The biaxial strain in the (001) plane is varied until the calculated mean nearest-neighbour distance of Hf3Ni2Si3 (Cmcm) comes within 0.0008 Å of 2.4325 Å. All runs use LDA in VASP. No settings other than 0, +0.5, +1 and +1.5 % are accessible to calculation.

The initial run is made at 0 % and gives 2.4158 Å. At this stage the result was too low. It is known that stretching a crystal usually moves its atoms apart. Accordingly, the search moved to +0.5 %, where the calculated value was 2.4211 Å.

A linear estimate from the last two runs places the target near +1.58 %. The closest available setting is +1.5 %, which gives 2.4320 Å. This result lies within the tolerance, and the search ended.

In order of execution, the runs were as follows.

| strain (%) | mean nearest-neighbour distance (Å) |
|---|---|
| 0 | 2.4158 |
| 0.5 | 2.4211 |
| 1.5 | 2.4320 |